Selection by maximum zone-centre phonon frequency without LO shift from crystals of two elements

Which of 10 crystals of two elements has a maximum zone-centre phonon frequency without LO shift of 166.0 cm⁻¹, within 10.0 cm⁻¹? Maximum zone-centre phonon frequency without LO shift is calculated for one candidate at a time with PBE in VASP 6.6.1. Mean atomic mass is already known for each candidate:

| candidate | structure | mean atomic mass (u) |
|---|---|---|
| SnPb | zinc blende | 163 |
| Ga2Ru | P4/mmm | 80 |
| ScP | zinc blende | 38 |
| K3Sb | P6_3/mmc | 60 |
| GaSb | zinc blende | 96 |
| YC2 | P6/mmm | 38 |
| DyZn | CsCl type | 114 |
| TiPt3 | Cu3Au type | 158 |
| SiC | NiAs type | 20 |
| MgNi | CsCl type | 41 |

Trend used for selection, valid for crystals of two elements: a higher mean atomic mass usually goes with a lower maximum zone-centre phonon frequency without LO shift, according to earlier results.

First calculated: SiC, with a maximum zone-centre phonon frequency without LO shift of 758.1 cm⁻¹. This is too high, so a crystal with a higher mean atomic mass is next: SnPb, with 163 u. It gives 132.8 cm⁻¹. Linear estimate from the last two results: mean atomic mass ≈ 155 u. Nearest remaining candidate: TiPt3 (158 u), result 165.1 cm⁻¹. The crystal sought has been found, after three runs.